Search over biaxial strain in its plane for a set film height of SnSb2Te4 (single layer)

The question is which biaxial strain in its plane brings the film height of SnSb2Te4 (single layer) to 10.959 Å, within 0.010 Å. Calculations with PBE in GPAW answer it. The set of possible settings is limited to -0.8, 0, +0.8 and +1.6 %.

First setting: 0 %. Result: 11.132 Å.

The value is too high, and one run gives no direction. So the next run is at +0.8 %. It gives 11.048 Å.

A straight line through the last two results points to roughly +1.65 %. The next run uses +1.6 %, the nearest setting. It yields 10.964 Å.

This is close enough to 10.959 Å. The search is complete.